### MgHg3SeS3 (Pm): density controlled by biaxial strain in the (001) plane

We sought the biaxial strain in the (001) plane at which the density of MgHg3SeS3 (Pm) reaches 6.055 g/cm³ within 0.010 g/cm³, using SevenNet-0 calculations in SevenNet 0.13.0. Calculations are available only at the following settings: -2, -1, 0, +1 and +2 %.

The first setting, -2 %, gives a value of 6.270 g/cm³.

Because stretching a crystal usually lowers its density, a value that is too high indicates on which side the target lies. The next run was therefore made at -1 % and yielded 6.213 g/cm³.

Drawing a straight line through the two most recent runs gives an estimate of about +1.8 %. The nearest setting available is +2 %, which yields 6.061 g/cm³.

The tolerance is thus satisfied, and the search terminates after three runs.